The aim is to find, among 10 crystals that contain cadmium, one whose transverse speed of sound is 1.423 km/s within 0.040 km/s. Candidates are done one at a time, with r2SCAN in VASP 6.6.1.

For each candidate, the mean nearest-neighbour distance is already known from earlier calculations. The values follow.

```
candidate   structure  mean nearest-neighbour distance (Å)
CdSe         wurtzite                                2.657
Cr2CdSe4       spinel                                2.562
Mg2CdTe2Se       P3m1                                2.696
MgCdTe2         P-3m1                                3.002
Cd2HgSe3         P3m1                                2.664
MgCd             Pmma                                3.032
V2Cd2O7          C2/m                                1.808
CdSiO3           R-3c                                1.901
Cd2SnO4          Imma                                2.119
MgCdHgSe3        P3m1                                2.620
```

Among crystals that contain cadmium, those with a larger mean nearest-neighbour distance mostly have a lower transverse speed of sound. Earlier results show this. The search uses it.

The first candidate is Mg2CdTe2Se. Its transverse speed of sound comes out at 1.855 km/s. This is above the target. A candidate with a larger mean nearest-neighbour distance is needed, and MgCdTe2 (3.002 Å) is chosen. It gives 1.446 km/s. This is the crystal that was sought. The search ends.